The question addressed was at which biaxial strain in the (001) plane the mean nearest-neighbour distance of TiO2 (Fd-3m) attains 1.803 Å, within 0.001 Å. It was answered by PBEsol calculations performed with VASP 6.6.1. No runs can be carried out except at -2.4, -1.2, 0, +1.2 and +2.4 %.

The first run, at +2.4 %, gave 1.813 Å. A value that is too high has been obtained up to this point. Since stretching a crystal usually moves its atoms apart, the setting +1.2 % is selected next, and the result is 1.810 Å.

A linear estimate from the two most recent runs gives about -1.6 %. Since -1.2 % is the nearest available setting, it was used. The result was 1.803 Å. This lies within the tolerance, and the search is ended.